Among 9 crystals of four elements, we looked for a volume per atom of 18.41 Å³, within 0.20 Å³. The volume per atom was computed with SevenNet-l3i5 in SevenNet for one candidate at a time.

The table gives the mean atomic mass, known beforehand for all candidates.

| candidate | structure | mean atomic mass (u) |
|---|---|---|
| YAlGaN3 | P2_1 | 37.94 |
| Y2Mn2AlSb | Amm2 | 72.74 |
| NiRu3Si3Ge | Pm | 64.85 |
| Al2PbB2O7 | R32 | 32.90 |
| VNi2PdGe2 | P4mm | 70.00 |
| NaDyPd6O8 | Pm-3 | 59.50 |
| TiZnGaIr | F-43m | 93.80 |
| Ag3Pt3SnSb | Pmm2 | 143.66 |
| ZrHf2TiO8 | P-42m | 52.01 |

We guided the choice by a trend seen in earlier results for crystals of four elements. Those with a higher mean atomic mass mostly show a larger volume per atom. NiRu3Si3Ge was calculated first. It gives 13.75 Å³. The result falls short of the target. TiZnGaIr, with its higher mean atomic mass of 93.80 u, gives 14.54 Å³. To raise the result, we chose Ag3Pt3SnSb, whose mean atomic mass is higher (143.66 u). This gives 18.54 Å³. The result is within the tolerance, so the search ends with this crystal after three runs.